We have 12 crystals of four elements. We want one whose minimum direct gap is 1.21 eV, give or take 0.10 eV. The minimum direct gap comes from PBE calculations in SIESTA 5.4.2, one crystal after another.

Earlier calculations give the mean nearest-neighbour distance of each candidate:

| candidate | mean nearest-neighbour distance (Å) |
|---|---|
| Y3AlGa2N6 (Cm) | 2.04 |
| Sr2BBrN2 (R-3m) | 2.08 |
| LaYGa2O6 (P4/mmm) | 2.10 |
| SrLa4PbO8 (Amm2) | 2.43 |
| MgZn5Sn2Te8 (P3m1) | 2.77 |
| CaSc2CO2 (I4/mmm) | 2.24 |
| Ba2LaTaO6 (Fm-3m) | 2.26 |
| BaCaZr2O6 (Amm2) | 2.17 |
| NaVZnO4 (Cmcm) | 1.84 |
| NaLiAs2F12 (R-3m) | 1.83 |
| K4ZnAsP (R3m) | 2.90 |
| ScAl2GaO6 (R3) | 1.92 |

Among crystals of four elements, earlier results link mean nearest-neighbour distance and minimum direct gap: those with a larger mean nearest-neighbour distance mostly have a smaller minimum direct gap. This helps us pick.

First candidate: Ba2LaTaO6. Result: 3.39 eV. This is too high. So the next crystal should have a larger mean nearest-neighbour distance. We take K4ZnAsP, with mean nearest-neighbour distance 2.90 Å. It gives 0.91 eV. A straight line through the last two results reaches the target at a mean nearest-neighbour distance near 2.82 Å. The closest candidate still left is MgZn5Sn2Te8 (2.77 Å), which gives 1.15 eV. That matches the target. The search stops here.